Using PBEsol in the unnamed plane-wave code, I look for the biaxial strain in the (001) plane at which the mean nearest-neighbour distance of Zr2TaCo2Si3 (Cmc2_1) equals 2.3982 Å, within 0.0020 Å. Runs are available at -1.6, -0.8, 0, +0.8 and +1.6 % and at no other setting.

Starting at 0 %, I obtain 2.4075 Å. The current result is too high. I use the fact that stretching a crystal usually moves its atoms apart to choose the side, and run −1.6 %. The result is 2.3921 Å. According to a linear estimate from the last two runs, about −0.97 % should hit the target. The nearest available choice is −0.8 %. It yields 2.3995 Å. That is close enough to 2.3982 Å, and the search ends.